Finding the strain along [001] under uniaxial stress at which ZrNiPt2Si4 (Pm) has a desired transverse strain

This study addressed the strain along [001] under uniaxial stress required for a transverse strain of 0.49 % in ZrNiPt2Si4 (Pm), within 0.10 %. The transverse strain was calculated with PBE using SIESTA. Only the settings -2.4, -1.2, +1.2 and +2.4 % were available for the calculations.

The starting point was +2.4 %, with a result of −0.97 %. It is known that a crystal that is stretched in one direction usually shrinks across it. As the current value was too low, +1.2 % was tried next and yielded −0.51 %.

A straight line through the last two runs reached the target at about −1.4 %. The nearest available setting, −1.2 %, gave 0.50 %. This value fell within the tolerance, so the search was concluded after three runs.